Locating the thickness of a film with (001) faces that yields a desired band gap for Na3SbSe4 (I-43m)

At which thickness of a film with (001) faces does the band gap of Na3SbSe4 (I-43m) reach 1.59 eV, within 0.03 eV? We answer this with PBEsol calculations in GPAW. No setting other than 7.4, 11.1, 14.8 and 18.5 Å can be sampled.

A first calculation at 18.5 Å returns 1.03 eV.

The opening run at the edge of the range produced a value that is too low. With one side excluded, the search continues at 11.1 Å, which yields 1.22 eV.

The result moved toward the target without reaching it. A run further on, at 7.4 Å, returns 1.59 eV.

This value falls inside the tolerance, which concludes the search.

All runs described above are listed below in the order performed.

\begin{tabular}{lr}
\hline
thickness (Å) & band gap (eV) \\
\hline
18.5 & 1.03 \\
11.1 & 1.22 \\
7.4 & 1.59 \\
\hline
\end{tabular}